We look for the pressure at which Al2Cu5Pt (R-3m) has a lattice parameter a of 4.0950 Å, within 0.0020 Å. The runs use r2SCAN in VASP. The calculations are restricted to the settings 0, 2, 4 and 6 GPa.

The search begins at 4 GPa, where the value is 4.1101 Å.

The last result is too high, and pressure usually shortens the lattice parameters. Accordingly, 6 GPa is tried next. It yields 4.0953 Å. The deviation from the target 4.0950 Å is within the tolerance. The search ends here.